# Control of Fermi velocity in InAg (P4/mmm) by biaxial strain in the (110) plane

We determine the biaxial strain in the (110) plane at which the Fermi velocity of InAg (P4/mmm) reaches 11.93 ×10⁵ m/s to within 0.03 ×10⁵ m/s, using PBEsol calculations in Elk. The crystal structures had previously been relaxed with r2SCAN. The settings considered here are limited to 0, +1, +2 and +3 %.

At +1 %, the first run returns 12.33 ×10⁵ m/s. This exceeds the target, and a single run does not indicate the direction of change, so a second run is performed at +2 %, giving 12.16 ×10⁵ m/s. A straight line through the last two runs reaches the target at approximately +3.4 %. The nearest available setting, +3 %, gives 11.92 ×10⁵ m/s. As this matches 11.93 ×10⁵ m/s within the tolerance, the procedure is complete after three runs.